### Setting the band gap of BeSO4 (I-4) through control of pressure

For BeSO4 (I-4), the pressure is sought at which the band gap comes to 10.037 eV, with a tolerance of 0.020 eV. Each run uses PBE0@PBE as implemented in GPAW. The calculations used structures previously relaxed with PBEsol. The available runs are restricted to the settings 0, 1.5, 3 and 4.5 GPa.

The initial run is made at 0 GPa and gives 9.803 eV.

Because the initial run was made at the extreme setting and its value was too low, the search could continue in one direction only. At 1.5 GPa the value is 9.932 eV.

From the last two runs, a linear estimate puts the target at approximately 2.7 GPa. The next run is therefore at 3 GPa, the nearest setting available, and gives 10.049 eV.

With 10.049 eV at 3 GPa, the target of 10.037 eV is met. In total, three runs were needed.

The runs described above are listed below in the order in which they were performed.

```
pressure (GPa)  band gap (eV)
0                       9.803
1.5                     9.932
3                      10.049
```